Target: a minimum direct gap of 6.253 eV ± 0.004 eV for ZrHfO4 (P-4m2). Runs with B3LYP in VASP vary the strain along [001] under uniaxial stress until the target is met. The crystal structures come from an earlier relaxation with PBE. Runs are possible only at -1.5, -1, -0.5 and 0 %.

We start at 0 % and get 6.277 eV.

The first run uses the setting at one end of the range and gives a value that is too high. Only settings on one side remain, so -1 % comes next. It gives 6.255 eV. That is within the tolerance. The search ends after two runs.